At which strain along [0001] under uniaxial stress does Mg4MnO5 (R-3m) have a transverse strain of -0.155 %, within 0.030 %? To find out, we run MACE-MPA-0 calculations in MACE at several settings. Here the available settings are -1.6, -0.8, +0.8 and +1.6 %, and results exist for no others.

We begin at -1.6 % and obtain 0.289 %. The result up to now is too high. It is known that a crystal that is stretched in one direction usually shrinks across it, so the setting should be changed in that sense, and we therefore try +0.8 %, obtaining -0.134 %. This meets the target of -0.155 % within the tolerance, which ends the search.